Which thickness of a film with (001) faces yields a minimum direct gap of 1.285 eV (within 0.009 eV) for HfSe2 (P2_1/c)? We answer with r2SCAN calculations in the unnamed plane-wave code. All structures were relaxed with PBEsol before these calculations. The set of possible settings consists of 6.5, 9.7, 12.9 and 16.2 Å and nothing in between.

We start at 12.9 Å and obtain 1.353 eV. This exceeds the target, and one point cannot tell the direction. A second run at 9.7 Å gives 1.355 eV. The value drifts away from the target, so we switch to 16.2 Å. The result is 1.291 eV. That is close enough to the target 1.285 eV, and the search ends. It takes three runs in total.